# Choosing the strain along [001] under uniaxial stress at which AlGa3As2P2 (Pmm2) attains a required volume per atom

We want the strain along [001] under uniaxial stress at which AlGa3As2P2 (Pmm2) has a volume per atom of 22.310 Å³, within 0.010 Å³. To find it, runs are made with PBE in VASP. A run may be requested at -1, 0, +1 and +2 %, but not at any other setting.

At 0 %, the starting point, the result is 22.218 Å³.

So far the result is too low. Given that stretching a crystal usually gives it more volume, the setting on the side indicated is +1 %, and it yields 22.308 Å³. The value lies inside the tolerance, so the search finishes with two runs.